Searching crystals that contain aluminium for a chosen transverse speed of sound

Our target is a transverse speed of sound of 3.8 km/s, with a tolerance of 0.1 km/s, somewhere among 12 crystals that contain aluminium. We calculate the candidates one by one with GFN1-xTB in tblite. The following table gives the known mean atomic mass of each candidate.

| candidate | structure | mean atomic mass (u) |
|---|---|---|
| Al3As2P | Cmc2_1 | 44 |
| AlGa3In2P6 | Pm | 54 |
| AlGa7As6N2 | R3 | 62 |
| Al5As2P3 | Cm | 38 |
| Al2GaAs3 | I-4m2 | 58 |
| Al2Ga6As7P | Cm | 64 |
| Al4Ga4P7N | Cm | 39 |
| Al2Ga2InAsP4 | Cm | 51 |
| Al4GaP5 | R3m | 33 |
| Al4AsP3 | Cm | 34 |
| Al5As2P3 | C2 | 38 |
| Al3Ga4As7 | P1 | 63 |

To choose the next candidate, the workflow relies on earlier results for crystals that contain aluminium: in these, a higher mean atomic mass mostly comes with a lower transverse speed of sound.

Our first calculation, for AlGa3In2P6, gives a transverse speed of sound of 2.9 km/s. The target lies above this result, so the search continues with Al4GaP5, which has a lower mean atomic mass of 33 u. It yields 3.9 km/s. That settles it after two runs: this crystal is the one we were looking for.